# Screening crystals that contain iodine for a specified formation energy

The aim is to identify, among 10 crystals that contain iodine, a crystal whose formation energy is −0.52 eV/atom to within 0.09 eV/atom. Candidates are calculated one after another with r2SCAN using VASP 6.6.1. For reference, the mean nearest-neighbour distances of the candidates, taken from earlier calculations, are as follows.

```
candidate          mean nearest-neighbour distance (Å)
Cs2LiLaI6 (Fm-3m)                                 3.26
Pt2IN (P-4m2)                                     2.23
CsPbI3 (Pnma)                                     3.34
K4I3Cl (Pm-3m)                                    3.47
CsPbIBr2 (Amm2)                                   3.25
BaCaPI (Pmm2)                                     2.94
Zn4CI4 (I4/mmm)                                   2.63
Cu2H3IO3 (R-3m)                                   1.37
LiI (rock salt)                                   3.00
Cu2HgI4 (P-42m)                                   2.65
```

For crystals that contain iodine, earlier results indicate that mean nearest-neighbour distance and formation energy mostly move in opposite directions. Candidates with a larger mean nearest-neighbour distance are therefore expected to have a lower formation energy.

Calculated first, CsPbIBr2 has a formation energy of −1.50 eV/atom. Too low, so the search moves to a smaller mean nearest-neighbour distance. Zn4CI4, with 2.63 Å, gives 0.32 eV/atom. A straight line through the last two results puts the target at a mean nearest-neighbour distance of about 2.92 Å. Of the remaining candidates, BaCaPI comes nearest (2.94 Å) and gives −1.37 eV/atom. The straight line through the two most recent results reaches the target at a mean nearest-neighbour distance of about 2.78 Å. Cu2HgI4, whose mean nearest-neighbour distance of 2.65 Å is nearest, yields −0.41 eV/atom. The search ended without a match. Taken together, the results so far and the search rule place the wanted crystal at a mean nearest-neighbour distance between 2.65 Å and 2.94 Å, but none of the untried candidates falls in that range. The closest result was that of Cu2HgI4, at −0.41 eV/atom.